The aim is to find, among 15 crystals of space group Pmm2, a crystal whose band gap is 3.2 eV within 0.2 eV. We use r2SCAN in the unnamed plane-wave code and calculate one candidate at a time. From earlier calculations, the candidates have the following volumes per atom.

```
candidate	volume per atom (Å³)
GaAl3As4	22.86
GeSn3O8	11.32
GaAl3N4	10.66
Si3Ge	20.73
GaIn3P4	24.29
BaNb	27.29
B4As3N	11.59
Ga3InN4	12.33
HfTi3O8	11.07
HfSi3O8	9.72
GaB3As4	15.70
TiSi3O8	10.35
TiAl3	15.95
Ga4SbP3	22.16
Ga3BAs4	20.24
```

For crystals of space group Pmm2, earlier results suggest that as the volume per atom rises, the band gap tends to fall. That helps in choosing which candidate to try. First we calculate TiSi3O8 and obtain 3.8 eV. We need a lower value, so we choose Ga3InN4 with its larger volume per atom of 12.33 Å³. It gives 1.3 eV. A straight line through the last two points reaches the target at a volume per atom near 10.83 Å³. The best match left is GaAl3N4, with a volume per atom of 10.66 Å³, which gives 3.8 eV. A straight line through the last two results puts the target at a volume per atom of about 11.06 Å³. Of the crystals left, HfTi3O8 comes nearest, at 11.07 Å³, and gives 3.3 eV. This is the crystal we were after, which ends the search after four runs.